We look for a crystal with an effective hole mass of 1.287 mₑ, within 0.040 mₑ, among 14 crystals of three elements. Candidates are calculated one at a time with MS2, using VASP. The crystal structures had been relaxed with PBE+D3(BJ) before these calculations were run.

The following table gives the band gap of the candidates, based on earlier calculations.

\begin{tabular}{lr}
\hline
candidate & band gap (eV) \\
\hline
As2Te2Se (R-3m) & 0.3 \\
ZrTiI8 (P2) & 1.3 \\
Mo2Se3S (P-6m2) & 0.5 \\
Hf3SeS5 (P31m) & 0.9 \\
GaInSe2 (R3m) & 0.7 \\
YAlO3 (P3m1) & 3.1 \\
MgHgI4 (P2\_1/m) & 1.9 \\
WMoS4 (P-6m2) & 0.9 \\
LuAlO3 (P3m1) & 3.3 \\
GeSn2Se6 (R-3) & 0.4 \\
ZnPbSe2 (R3m) & 0.8 \\
W2TeSe3 (P3m1) & 0.8 \\
Hf3Se5S (P31m) & 0.5 \\
PtSnS4 (C2/m) & 0.9 \\
\hline
\end{tabular}

For crystals of three elements, earlier results indicate that the effective hole mass is mostly larger where the band gap is larger. The choice of candidates follows this trend.

First, ZrTiI8 is calculated, giving 0.586 mₑ.

That is too low. A candidate with a larger band gap is needed, so YAlO3 (3.1 eV) comes next and gives 1.314 mₑ.

This meets the target: YAlO3 gives 1.314 mₑ. In total, two runs were needed.